## Looking through films with (11-20) faces that contain arsenic for a given electron affinity

Among 11 films with (11-20) faces that contain arsenic, I searched for one with an electron affinity of 4.65 eV, to within 0.03 eV, calculating candidates one by one with HSEsol in VASP 6.6.1. The geometries come from an earlier relaxation with PBEsol. Earlier calculations give the following band gap for the candidates:

| candidate | crystal structure | film | band gap (eV) |
|---|---|---|---|
| AlIn2AsP2(11-20) | P3m1 | 6.1 Å | 1.09 |
| Ga3SbAsP(11-20) | P3m1 | 6.1 Å | 0.73 |
| In20As3P15N2(11-20) | – | 10 Å, N at the surface | 1.39 |
| AlIn2Sb2As(11-20) | P3m1 | 11.1 Å | 1.22 |
| In3As2P(11-20) | P3m1 | 8.5 Å | 1.64 |
| In3SbAsP(11-20) | P3m1 | 8.7 Å | 1.51 |
| AlGaInAs3(11-20) | P3m1 | 10.3 Å | 1.37 |
| Al4SbAs2P(11-20) | R3m | 4.1 Å | 2.51 |
| Al2AsP(11-20) | R3m | 11.8 Å | 1.70 |
| Ga3SbAs2(11-20) | P3m1 | 6.2 Å | 0.66 |
| Al5As2P3(11-20) | R3m | 7.9 Å | 1.88 |

Earlier results for films with (11-20) faces that contain arsenic show that those with a larger band gap mostly have a smaller electron affinity. I use this to guide the choice.

The first run, on AlIn2Sb2As(11-20), gives 4.03 eV. Too low, so I move to a smaller band gap and pick Ga3SbAsP(11-20) (0.73 eV). The result is 4.71 eV. Too high, so I move to a larger band gap and pick AlIn2AsP2(11-20) (1.09 eV). The result is 4.65 eV. I stop at AlIn2AsP2(11-20), which gives 4.65 eV, close enough to 4.65 eV. I needed three runs.